## Finding the right substitution energy among sulfur-doped crystals

Which of 10 sulfur-doped crystals has a substitution energy of 5.240 eV, within 0.200 eV? We calculate the substitution energy for one candidate at a time with r2SCAN in the unnamed plane-wave code.

Each candidate's distance to the site's neighbours has been calculated before, and the values are gathered here.

```
candidate   crystal structure                     defect  mean distance to neighbours (Å)
Nb2CN                    Imm2  S-doped, cell of 32 atoms                             2.39
HfB2                   P6/mmm  S-doped, cell of 54 atoms                             1.99
Ca2Ga2O5                 Ima2  S-doped, cell of 36 atoms                             2.25
AlIn5Sb2P4               P3m1  S-doped, cell of 36 atoms                             2.62
Ba2LaTaO6                 R-3  S-doped, cell of 30 atoms                             2.55
Ti5Ge3N              P6_3/mcm  S-doped, cell of 36 atoms                             2.38
AlP                 NiAs type  S-doped, cell of 48 atoms                             2.58
Mg2GaCuSe4              I-42m  S-doped, cell of 40 atoms                             2.39
Ti2CN                    R-3m  S-doped, cell of 28 atoms                             2.33
Ta2VO6               P4_2/mnm  S-doped, cell of 36 atoms                             2.31
```

Earlier results for sulfur-doped crystals show that those with a larger distance to the site's neighbours mostly have a lower substitution energy, which helps guide the choice here.

1. The search opens with S-doped Mg2GaCuSe4, and its substitution energy is -0.323 eV.
2. Since the result is below the target, the next candidate should have a smaller distance to the site's neighbours. We pick S-doped HfB2 (1.99 Å), which gives 5.255 eV.

That settles it: this is the crystal the search set out to find.